For GeSnBi4Se8 (single layer), the mean nearest-neighbour distance depends on the share of Bi replaced by Sb. The aim is a mean nearest-neighbour distance of 2.809 Å, within 0.002 Å. We calculate it with MACE-MPA-0 in MACE 0.3.16. Calculations are available only at the following settings: 0, 25, 50, 75 and 100 %.

A first calculation at 0 % yields 2.850 Å. The value from the first run is too high. That run used the outermost setting, so nothing lies further in that direction. We therefore turn to 25 %, and obtain 2.822 Å. The step was in the right direction but too small. The next setting is 50 %. There the value is 2.808 Å. The result is close enough to 2.809 Å. The search is complete after three runs. An interpolation between the runs places the exact value of 2.809 Å at about 48.2 %.